**Selecting from point defects in crystals that contain phosphorus on the basis of maximum gap near the Fermi level**

Which of 13 point defects in crystals that contain phosphorus has a maximum gap near the Fermi level of 1.932 eV, within 0.060 eV? The maximum gap near the Fermi level is calculated with r2SCAN in VASP for one candidate at a time.

Earlier calculations provide the change in volume per atom for every candidate, as collected in the following table.

```
candidate    crystal structure                      defect  change in volume (%)
AlInAsP                   P3m1  Ga-doped, cell of 36 atoms                -0.097
Sr3P4                     Fdd2   S-doped, cell of 28 atoms                 0.571
ZnGeP2                   I-42d                      25% Au                 0.907
AlGa3P4                  P-4m2   C-doped, cell of 32 atoms                -2.980
Al2In3As3P2                 Cm                     16.7% S                -0.016
AlIn2P3                   P3m1  Mg-doped, cell of 24 atoms                -0.603
CdGeP2                   I-42d  Te-doped, cell of 32 atoms                 2.827
MgSnAsP             I2_12_12_1  Bi-doped, cell of 32 atoms                 1.243
AlGa2In2P5                  Cm  Sn-doped, cell of 30 atoms                 0.548
Al2Ga3As2P3                 Cm                      25% Mg                 1.434
Al6P5N                    P31m   C-doped, cell of 36 atoms                -3.047
Al4GaP5                   Imm2  Si-doped, cell of 30 atoms                -1.195
GaIn3P4                   Amm2                    12.5% Se                 3.234
```

Earlier results for point defects in crystals that contain phosphorus show that those with a larger change in volume per atom mostly have a smaller maximum gap near the Fermi level, which guides the choice among these candidates.

For Si-doped Al4GaP5, the first candidate, the result is 1.798 eV. Since the result is too low, the next candidate has a smaller change in volume per atom. This is C-doped AlGa3P4, at -2.980 %, and it gives 1.734 eV. The result for C-doped AlGa3P4 went the wrong way, which shows that the change in volume per atom is not the only thing that counts. The search continues from here. Next, because the value is too low, comes C-doped Al6P5N, whose change in volume per atom of -3.047 % is smaller. Its result is 1.902 eV. The crystal thus meets the target within the tolerance, and the search ended.